## Uniaxial stress of WMo3O12 (Pm) as a function of strain along [100] under uniaxial stress

This search seeks the strain along [100] under uniaxial stress at which the uniaxial stress of WMo3O12 (Pm) equals 2.15 GPa within 0.20 GPa, computed with rVV10 in the unnamed plane-wave code. The accessible settings are restricted to -1.5, -0.75, +0.75 and +1.5 %.

At −1.5 %, the result is −2.62 GPa. With the value too low, the next step follows from physics: more stretching needs more tensile stress. Hence −0.75 %, giving −1.24 GPa.

A linear estimate from the last two runs points to about +1.09 %. We run the nearest setting, +0.75 %, and obtain 1.10 GPa. From a straight line through the last two points, the target lies near +1.42 %. The run at +1.5 %, closest to it, yields 2.04 GPa. This is within tolerance of the target, and no further runs are needed.